I go through 12 crystals of space group C2/m one by one, calculating the mean nearest-neighbour distance with SevenNet-0 in SevenNet, until one is within 0.05 Å of 2.41 Å.

Known mean atomic mass of each candidate:

| candidate | mean atomic mass (u) |
|---|---|
| ZrNbN2 | 53 |
| Ga4Ni3 | 65 |
| Cs4NiPdSb4 | 118 |
| ZrHfGe2O8 | 45 |
| Co5Ir | 81 |
| Ge2OF5 | 32 |
| NbAlO4 | 31 |
| CaYbMg4Bi4 | 115 |
| Si2GeSnO8 | 31 |
| ScGa2In3N6 | 51 |
| Na2VFeO4 | 27 |
| V2Zn2O7 | 31 |

For crystals of space group C2/m, earlier results suggest that the mean nearest-neighbour distance is mostly larger where the mean atomic mass is higher. I pick candidates on that basis.

Run 1 is CaYbMg4Bi4, giving 3.02 Å. Too high, so next a crystal with a lower mean atomic mass: Co5Ir, at 81 u. It gives 2.47 Å. That is above the target. I move to a lower mean atomic mass and take ZrNbN2 (53 u), which gives 2.24 Å. Linear estimate: a mean atomic mass of about 74 u. Among the remaining crystals Ga4Ni3 comes closest at 65 u. It gives 2.42 Å. This is the crystal I was looking for, and the search ends after four runs.